We look for the pressure at which PdTe2 (CdI2 type) has a Fermi velocity of 6.338 ×10⁵ m/s, within 0.040 ×10⁵ m/s, and run rVV10 calculations in VASP to find it. For this question, the data set offers runs at 0, 1.5, 3 and 6 GPa and nowhere else.

We start at 0 GPa and obtain 6.163 ×10⁵ m/s. A value that is too low at the outermost setting leaves only one direction open. The search therefore tries 1.5 GPa next and obtains 6.332 ×10⁵ m/s. This value falls within the tolerance of the target, so the search ends here after two runs.